Crystals that contain bismuth: screening by density

The question here is which of the 15 crystals that contain bismuth comes to a density of 6.5 g/cm³, to within 0.2 g/cm³. Calculations are done one candidate at a time, with PBEsol in VASP. For reference, the mean atomic mass of every candidate is given below.

```
candidate         structure  mean atomic mass (u)
GaBi              rock salt                 139.4
Al2In2Bi3P             Pmm2                 117.7
InNiBi         half-Heusler                 127.5
CuBiS2                 R-3m                  84.2
LaScTiBiO6               Pm                  53.7
LiAgBi2O6                R3                  62.9
Sn5Bi3                  R3m                 152.6
Ga2Cd2BiSbS8             C2                  68.0
In2Bi              P6_3/mmc                 146.2
MnFeBi2O6               R-3                  62.5
MgHgBi               P4/nmm                 144.6
Ga2In2BiSbAs2            Pm                 106.2
MgZrBi2                R-3m                 133.4
ScAl2BiO6               R32                  40.4
PbBi                   R-3m                 208.1
```

Earlier results for crystals that contain bismuth show that those with a higher mean atomic mass mostly have a higher density, and this guided the choice of candidates.

LiAgBi2O6 is calculated first and gives 8.1 g/cm³.

Too high. Moving to a lower mean atomic mass, the search takes ScAl2BiO6, at 40.4 u, which returns 6.6 g/cm³.

This crystal is therefore the one sought, and the search ends here.